We look for the share of Sn replaced by Zr that brings the density of SnO2 (Pa-3) to 7.599 g/cm³, to within 0.070 g/cm³, calculating with r2SCAN+rVV10 in VASP. Only the settings 0, 25, 50, 75 and 100 % were available for the calculations.

Starting with 75 %, we get 6.250 g/cm³. This is too low, but a single point does not show the direction, so we make a second run at 100 %. The result is 6.234 g/cm³. The step went in the wrong direction. We turn around and run at 50 %, which gives 6.663 g/cm³. That moved in the right direction, though not far enough. The next run is further on, at 25 %, with 7.094 g/cm³. The step helped but fell short, so we push on to 0 %. The result is 7.553 g/cm³. Since the result now agrees with the target within the tolerance, no further runs are needed.

Below is the full list of runs from this part of the work, in chronological order.

| share replaced (%) | density (g/cm³) |
|---|---|
| 75 | 6.250 |
| 100 | 6.234 |
| 50 | 6.663 |
| 25 | 7.094 |
| 0 | 7.553 |